Search across 8 crystals that contain barium. Target elastic constant C13: 8 GPa ± 1 GPa. Each candidate is run with PBE+D3(BJ) in CP2K.

For each candidate, mean nearest-neighbour distance is already known from earlier calculations:

\begin{tabular}{lrr}
\hline
candidate & structure & mean nearest-neighbour distance (Å) \\
\hline
Ba3Si & P6\_3/mcm & 3.220 \\
BaSi2 & P6/mmm & 2.722 \\
Ba3Si2 & P4\_32\_12 & 2.999 \\
K2BaS2 & P-3m1 & 3.101 \\
BaHgO2 & R-3m & 2.182 \\
Ba3Ge2 & P4\_32\_12 & 3.116 \\
BaAlSi & P-6m2 & 2.833 \\
BaAlGe & P-6m2 & 2.877 \\
\hline
\end{tabular}

For crystals that contain barium, a larger mean nearest-neighbour distance has mostly gone with a lower elastic constant C13 in earlier results. That trend steers the selection.

BaHgO2 is run first and gives 39 GPa. This is too high, so a crystal with a larger mean nearest-neighbour distance comes next: Ba3Si2, whose mean nearest-neighbour distance is 2.999 Å. It gives 25 GPa. Result too high. Next candidate Ba3Si, mean nearest-neighbour distance 3.220 Å, larger than before. Result 5 GPa. A straight line through the last two results puts the target at a mean nearest-neighbour distance of about 3.187 Å. Closest remaining: Ba3Ge2 (3.116 Å), giving 20 GPa. After four runs, the search stops here. The trend in the results and the search rule place the wanted mean nearest-neighbour distance between 3.116 Å and 3.220 Å, and no untried crystal has a value there. The nearest was Ba3Si's, at 5 GPa.